Calculations with VASP at the PBEsol level are employed to determine the biaxial strain in the (0001) plane at which the volume per atom of Ga3InO6 (R3) equals 10.424 Å³ within 0.010 Å³. In practice this question can only be addressed at -2.4, -1.6, -0.8 and 0 %, since these are the only settings at which runs are possible.

A calculation at −0.8 % provides the starting value of 10.332 Å³. The result so far was too low, and since stretching a crystal usually gives it more volume, the next run used 0 %, which gave 10.430 Å³. This lies within the tolerance, and the search ended there. Between the calculated settings, exactly 10.424 Å³ would correspond to roughly −0.049 %.